Searching crystals that contain zinc for a target effective hole mass

This search goes through 11 crystals that contain zinc looking for an effective hole mass of 1.08 mₑ within 0.05 mₑ. The effective hole mass of each candidate comes from a separate LDA calculation in VASP. Earlier calculations give the minimum direct gap of all candidates, collected in the following table.

| candidate | minimum direct gap (eV) |
|---|---|
| Zn4SeS3 (P3m1) | 1.6 |
| Zn3CdSe3S (R3m) | 1.1 |
| MgZn3Hg2Se6 (P31m) | 0.5 |
| Sc2TiZnO6 (R3) | 3.4 |
| Zn4CdS5 (I-4m2) | 1.7 |
| Mg3Zn5Te6Se2 (R3m) | 0.8 |
| Zn5Se2S3 (R3m) | 1.5 |
| Zn3TeSeS (Imm2) | 1.1 |
| MgZn4HgS6 (R3m) | 1.0 |
| Mg5ZnO6 (P-3m1) | 3.7 |
| Rb2Zn3TeN2 (P6/mmm) | 0.8 |

Earlier results for crystals that contain zinc show that those with a larger minimum direct gap mostly have a larger effective hole mass. This guides which candidate to try next.

1. To begin, we calculate Zn5Se2S3 and obtain 0.34 mₑ.
2. Below target. Going to a larger minimum direct gap, we calculate Sc2TiZnO6 (3.4 eV) and get 1.57 mₑ.
3. We need to come down, so we try Zn4CdS5, whose minimum direct gap of 1.7 eV is smaller. The calculation gives 0.34 mₑ.

This is where the search stops. Judging by the results and the guiding rule, a matching crystal would have a minimum direct gap somewhere between 1.7 eV and 3.4 eV. Among the candidates not yet tried, none lies there. The closest result so far is 1.57 mₑ, for Sc2TiZnO6.